Finding the biaxial strain in the (11-20) plane that gives In2O3 (P3_121) a chosen volume per atom

We want the biaxial strain in the (11-20) plane that brings the volume per atom of In2O3 (P3_121) to 12.18 Å³, to within 0.01 Å³. Calculations with PBEsol in VASP are used to find it. Calculations are available only at the following settings: -1, -0.5, 0, +0.5 and +1 %.

A first run at +1 % yields 12.38 Å³. The next run uses +0.5 %. It was chosen because the value so far is too high and because stretching a crystal usually gives it more volume. The result is 12.31 Å³. From a straight line through the last two points, the target should lie near -0.43 %. The nearest setting we can use is -0.5 %, and it gives 12.18 Å³. With that, the target is reached within the tolerance and the workflow stops.